Crystals of two elements: selection by bulk modulus

Which of 16 crystals of two elements has a bulk modulus of 136 GPa, within 7 GPa? The bulk modulus is calculated with PBE in the unnamed code, one candidate at a time. The mean nearest-neighbour distance of every candidate is known from previous calculations and is tabulated as follows.

| candidate | structure | mean nearest-neighbour distance (Å) |
|---|---|---|
| Sc2O3 | R-3c | 2.0744 |
| Ge2C | Fd-3m | 2.2009 |
| La2Pb | P6_3/mmc | 3.3771 |
| BN | wurtzite | 1.5671 |
| CdO | P6_3mc | 2.2221 |
| NbAl5 | P6_322 | 2.8097 |
| LaY | P3m1 | 3.5988 |
| Ge3N4 | Fd-3m | 1.9454 |
| AuPt | P4/mmm | 2.8527 |
| CaAg | CsCl type | 3.2196 |
| Ge2B13 | R-3m | 1.8035 |
| CoAu3 | Cu3Au type | 2.8670 |
| SnTe | rock salt | 3.2046 |
| Fe4C | Pm-3m | 2.0358 |
| SnO2 | I4_1/amd | 2.0854 |
| Be12Ni | I4/mmm | 2.1384 |

Within crystals of two elements, earlier data show that crystals with a larger mean nearest-neighbour distance mostly have a lower bulk modulus. This is used to direct the search.

1. First, Ge2C is calculated, giving 60 GPa.
2. As the value is below the target, Ge2B13 is tried next, having a smaller mean nearest-neighbour distance (1.8035 Å). It yields 151 GPa.
3. By a linear estimate from the last two results, the target corresponds to a mean nearest-neighbour distance of about 1.8690 Å. The nearest remaining candidate is Ge3N4, at 1.9454 Å. It gives 212 GPa.
4. The result for Ge3N4 does not follow the rule of thumb and lies further from the target. Factors other than the mean nearest-neighbour distance must matter, so the search is continued. As the value is above the target, SnO2 is tried next, having a larger mean nearest-neighbour distance (2.0854 Å). It yields 139 GPa.

This crystal fulfils the requirement. No further candidates are examined.